Finding the pressure that gives PdPb2 (I4/mcm) the density we want

At which pressure does PdPb2 (I4/mcm) reach a density of 12.824 g/cm³, within 0.030 g/cm³? I worked this out with PBEsol calculations in Quantum ESPRESSO. Keep in mind that the calculations can only be done at 0, 0.5, 1 and 2 GPa.

I started at 0 GPa, which gave 12.604 g/cm³. With the current value too low, and given that pressure raises the density, the sensible next step was 1 GPa. It produced 12.758 g/cm³. The step was in the right direction but too short, so the next run was at 2 GPa, giving 12.904 g/cm³. Neither of the adjacent settings 1 GPa and 2 GPa gets within the tolerance, although 12.824 g/cm³ lies between what they give. The best of them is 1 GPa, with 12.758 g/cm³. By linear interpolation the target would be reached at about 1.45 GPa, which is not one of the available settings.